The task in this exercise is to find the pressure that brings the mean nearest-neighbour distance of ZnS (zinc blende) to 2.302 Å, to within 0.003 Å, using PBE as implemented in Quantum ESPRESSO 7.5. Calculations are available only at the following settings: 0, 1.5, 3 and 6 GPa.

To start, we try 0 GPa, which gives 2.361 Å. So far the result is too high. We know that pressure usually brings the atoms closer together. Following that, the next run uses 1.5 GPa and yields 2.344 Å. Fitting a straight line to the last two results puts the target at roughly 5.2 GPa. Running at 6 GPa, the nearest setting, gives 2.303 Å. This is within the tolerance, so the search ends.